We asked at which pressure the band gap of Cd3Br4F2 (I4/mmm) reaches 1.968 eV, to within 0.020 eV, and answered this with PBE calculations in VASP 6.6.1. The setting can take only the values 0, 1.5, 3 and 4.5 GPa, and no other values were available for the calculations.

The first run, at 0 GPa, gives 1.693 eV. Because the first run was made at an extreme setting and its value came out too low, the search can move in one direction only. With 1.5 GPa, the result is 1.876 eV. This moved toward the target but fell short of it. Going further, to 3 GPa, gives 1.970 eV. This is within the tolerance, so the search is complete.